Finding the pressure that gives AlGaSbAs (P3m1) a prescribed mean nearest-neighbour distance

The question to be answered is at which pressure the mean nearest-neighbour distance of AlGaSbAs (P3m1) reaches 2.5302 Å, within 0.0010 Å. It is answered by calculations with CHGNet 0.3.0 in the chgnet package. It is assumed that runs are possible at 0, 0.5, 1 and 1.5 GPa and at no other settings.

A first run is made at 0 GPa, and a value of 2.5458 Å is obtained. The next setting is fixed by the observation that pressure usually brings the atoms closer together. As the present value is too high, the run is made at 0.5 GPa. It gives 2.5371 Å. From a linear estimate based on the last two results, the target should be reached near 0.90 GPa. The run is therefore made at 1 GPa, the closest setting available, and 2.5300 Å is obtained. This value is accepted, as it lies within the tolerance of the target.